Problem: find the biaxial strain in the (001) plane for which the mean nearest-neighbour distance of HfTiV2N4 (P2/m) is 2.108 Å, within 0.001 Å. Method: calculations with MACE-MPA-0, carried out in MACE. Calculations can only be carried out at the following settings: 0, +1, +2 and +3 %.

Starting at 0 %, we obtain 2.099 Å.

The value so far is too low. Since stretching a crystal usually moves its atoms apart, the next setting to try is +2 %, which gives 2.116 Å.

A linear estimate based on the last two runs gives about +1.1 %. Running at the nearest setting, +1 %, yields 2.108 Å.

This is within the tolerance of the target, so the search ends here.